## Finding the thickness of a film with (10-10) faces that gives AlAgO2 (P6_3/mmc) a target minimum direct gap

The search looks for the thickness of a film with (10-10) faces that brings the minimum direct gap of AlAgO2 (P6_3/mmc) to 3.63 eV within 0.03 eV, using HSE06 calculations in the unnamed plane-wave code. Each run must use one of the following settings: 5, 7.5, 10 and 12.5 Å.

Run 1 at 5 Å: 4.05 eV. Result of the first run, at the edge of the range: too high. The search therefore moves to the only side left and runs 10 Å, obtaining 3.46 eV.

The target is bracketed by 5 Å and 10 Å. A run at 7.5 Å, in between, gives 3.63 eV. With this result inside the tolerance, the search for 3.63 eV is complete.